Question for this entry: at which strain along [001] under uniaxial stress does the uniaxial stress of Ba2TiSnO6 (Amm2) come to 3.3 GPa (within 0.4 GPa)? I answer it with SevenNet-l3i5+D3(BJ) runs in SevenNet 0.13.0. For this, I am restricted to runs at -2, -1, +1 and +2 %.

I started at -2 % and got -4.1 GPa. The current value is too low, and more stretching needs more tensile stress. That points me to -1 %, which came out at -2.0 GPa.

Still short of the target after a step the right way. I tried +1 %, further on: 1.8 GPa. By a straight line through the last two results, the target lies at about +1.8 %. I ran the nearest setting, +2 %, and got 3.5 GPa. That matches 3.3 GPa within tolerance. Done.